# Which biaxial strain in the (001) plane gives Al3NiAg2 (P4/mmm) the wanted strain normal to the plane

Calculations with PBE in GPAW determine at which biaxial strain in the (001) plane the strain normal to the plane of Al3NiAg2 (P4/mmm) reaches 1.706 %, to within 0.300 %. No setting other than -1.5, -0.75, +0.75 and +1.5 % can be run.

At +0.75 %, the first run yields -1.438 %. It is known that a crystal that is stretched in a plane usually gets thinner across it. The value so far is too low, so the search continues with -1.5 %, which yields 2.971 %. The linear estimate from the last two runs is about -0.85 %. The closest setting available is -0.75 %, which gives 1.582 %. That result meets the target of 1.706 % within the tolerance. The search stops after three runs.